**Locating the biaxial strain in the (001) plane at which Ta2Se8I (I422) reaches a target density**

Using PET-OMat-S in UPET, we look for the biaxial strain in the (001) plane at which the density of Ta2Se8I (I422) equals 5.87 g/cm³ to within 0.02 g/cm³. The choice is limited to -1.6, -0.8, 0, +0.8 and +1.6 %. Runs at other settings are not possible.

We start at +1.6 % and obtain 5.78 g/cm³. The result so far is too low, and stretching a crystal usually lowers its density. On that basis the search continues with +0.8 %, which returns 5.86 g/cm³. This is within the tolerance, so the search ends here.